Target: a maximum zone-centre phonon frequency without LO shift of 405.69 cm⁻¹, within 8.00 cm⁻¹. Candidates: 9 crystals that contain molybdenum. Method: r2SCAN in the unnamed plane-wave code, one candidate per run. Earlier calculations provide the following values of volume per atom.

```
candidate  structure  volume per atom (Å³)
HfMo       CsCl type                18.118
TiMoC2         P-6m2                11.889
TiMoGe          P3m1                16.535
Nb2Mo          P-3m1                17.091
Mo6As5P        P-62m                15.855
TaWMo2          Cmm2                16.208
NbVMo           I4mm                15.559
TiNbMo          I4mm                16.710
Al5CuWMo      P4/mmm                14.473
```

Among crystals that contain molybdenum, those with a larger volume per atom mostly have a lower maximum zone-centre phonon frequency without LO shift, according to earlier results. The search uses this trend.

The first candidate is Mo6As5P. Its maximum zone-centre phonon frequency without LO shift comes out at 362.39 cm⁻¹. Since the value is too low, we try NbVMo. Its volume per atom of 15.559 Å³ is smaller. The result is 258.81 cm⁻¹. Against expectation, NbVMo moved the result away from the target. Volume per atom is only part of the picture. The search continues. Since the value is too low, we try Al5CuWMo. Its volume per atom of 14.473 Å³ is smaller. The result is 400.26 cm⁻¹. The result is close enough to 405.69 cm⁻¹, so this is the crystal looked for.